The strain along [11-20] under uniaxial stress at which Zn2SeS (P3m1) reaches a target transverse strain

We look for the strain along [11-20] under uniaxial stress at which the transverse strain of Zn2SeS (P3m1) reaches 0.20 % within 0.04 %, and answer this with PBE calculations in VASP. The available settings are -1.5, -0.75, +0.75 and +1.5 %, and no others.

A first calculation at -1.5 % gives 0.41 %.

So far the result is too high, and a crystal that is stretched in one direction usually shrinks across it. The search therefore continues with -0.75 % and obtains 0.21 %.

This lies within the tolerance of the target, so the search ends.